Using PBEsol in CP2K, we look for the biaxial strain in the (0001) plane that brings the in-plane stress of Au5Sb (R32) to 0.5 GPa, within 0.2 GPa. Any answer must be taken from the settings that can actually be run, which are -1.6, -0.8, +0.8 and +1.6 %.

The search begins with a run at +1.6 %, giving 1.2 GPa. The current value is too high. It is known that more stretching needs more tensile stress, so -0.8 % is the sensible next step. The run at -0.8 % gives -0.9 GPa. Drawing a straight line through the last two results puts the target at roughly +0.80 %. We therefore run at +0.8 %, the closest setting available, and get 0.6 GPa. The result lies within the tolerance, which ends the search after three runs.